At which share of In replaced by Al does the density of InN (zinc blende) come to 5.401 g/cm³, within 0.200 g/cm³? Calculations with MACE-MPA-0 in MACE answer the question. The data set contains runs at 0, 25, 50, 75 and 100 % only.

The search begins at 75 %, which gives 4.426 g/cm³. Since the value is too low and one run gives no direction, the next run goes to 50 %. It returns 5.450 g/cm³. The target, 5.401 g/cm³, is reached within the tolerance, and the search stops.